There are 9 sheets that contain zirconium to choose from. We want one with an ionisation energy of 10.4 eV, give or take 0.1 eV. Each candidate is calculated in turn with PBE0@PBE in GPAW. A separate method, PBE+D3(BJ), was used earlier to relax the crystal structures.

The band gap of every candidate is already known from earlier calculations. Here they are.

```
candidate	form	band gap (eV)
ZrHfSeS3	2 layers	2.283
Zr2HfSe6	single layer	1.906
Zr2Se3S	2 layers	1.855
ZrHf2Se6	3 layers	1.756
ZrHfSe4	2 layers	1.749
ZrHf3Se4S4	single layer	2.211
ZrS2	3 layers	2.601
ZrMo2O8	3 layers	5.651
ZrHf2Se4S2	2 layers	1.931
```

The choice follows a trend seen in earlier results for sheets that contain zirconium. In these crystals, the ionisation energy mostly rises with the band gap. A larger band gap usually means a higher ionisation energy.

The first candidate is ZrHfSeS3. Its ionisation energy comes out at 6.8 eV. Too low. ZrMo2O8 has a larger band gap, namely 5.651 eV, so it comes next. It gives 10.4 eV. The result is within the tolerance of the target value. This crystal is the answer.